Finding the strain along [1-100] under uniaxial stress that gives Ba2TlPCl2 (P-6m2) a chosen volume per atom

Here we search for one setting. What strain along [1-100] under uniaxial stress brings the volume per atom of Ba2TlPCl2 (P-6m2) to 36.047 Å³? We accept any result within 0.005 Å³. The runs use MACE with MACE-MPA-0. The available settings are -2.25, -1.5, -0.75 and 0 %. No values in between can be computed here.

Our starting point is -1.5 %. There the value is 36.038 Å³.

We are too low at the moment. Recall that stretching a crystal usually gives it more volume. This points us to -0.75 %, which gives 36.050 Å³.

The result lies within the tolerance. The search is over after two runs.